Which of 13 crystals of space group Pm-3 reaches a lattice parameter a of 5.227 Å, within 0.030 Å? To answer this, I computed the lattice parameter a of one candidate at a time with PBE in VASP.

For all candidates the mean atomic mass is available beforehand. I list it in the following table.

| candidate | mean atomic mass (u) |
|---|---|
| V6NiCu | 53.49 |
| InMo6As | 95.68 |
| Ta6AlSi | 142.60 |
| Ti6GaPb | 70.52 |
| V6PdSi | 55.02 |
| Zr6ZnNi | 83.93 |
| Ta6GaPb | 170.33 |
| Lu6CdAu | 169.90 |
| Nb6GaPb | 104.29 |
| V6PtSi | 66.10 |
| V6NiSi | 49.05 |
| Ta6HgSn | 175.62 |
| V6FeGe | 54.27 |

Among crystals of space group Pm-3, a higher mean atomic mass has in earlier calculations mostly gone together with a larger lattice parameter a, and I relied on this to choose the next candidate.

1. I began with V6NiCu and found a lattice parameter a of 4.691 Å.
2. This is too low, so I turned to a crystal with a higher mean atomic mass: Ta6AlSi, whose mean atomic mass is 142.60 u. It gave 5.165 Å.
3. Since the result is below the target, the next candidate was Lu6CdAu, with a higher mean atomic mass of 169.90 u. This gave 5.914 Å.

The search did not yield a crystal with the target value of 5.227 Å. From the trend in my results and the rule I followed, the mean atomic mass of such a crystal should lie between 142.60 u and 169.90 u, but no candidate that I have not yet computed falls there. The closest was Ta6AlSi, with 5.165 Å.